The task is to find, among 13 crystals of two elements, a crystal with a minimum direct gap of 4.208 eV, within 0.100 eV. We calculate the minimum direct gap for one candidate after another, with PBEsol in FLEUR. The crystal structures were not relaxed with the same method. That step had already been done with LDA. Below, the candidates are listed with their mean atomic mass, which we know beforehand.

| candidate | structure | mean atomic mass (u) |
|---|---|---|
| Rb2Te | P6_3/mmc | 99.51 |
| GaP | wurtzite | 50.35 |
| MgS | wurtzite | 28.18 |
| AlAs | zinc blende | 50.95 |
| GeO2 | P4_2/mnm | 34.88 |
| Na2Te | P6_3/mmc | 57.86 |
| Al2O3 | R-3c | 20.39 |
| K2S | antifluorite | 36.75 |
| AlP | wurtzite | 28.98 |
| ZnS | wurtzite | 48.72 |
| TiC | zinc blende | 29.94 |
| AlN | zinc blende | 20.49 |
| ZnO | zinc blende | 40.69 |

In earlier results for crystals of two elements, crystals whose mean atomic mass is higher mostly have a minimum direct gap that is smaller. This gives us a reasonable order in which to try the candidates.

We start the search with ZnS and obtain 2.288 eV. That lies below the target, so we look for a lower mean atomic mass. The choice is AlN, whose mean atomic mass is 20.49 u, and the result is 4.231 eV. Since this falls within the tolerance, this crystal is the answer, found after two runs.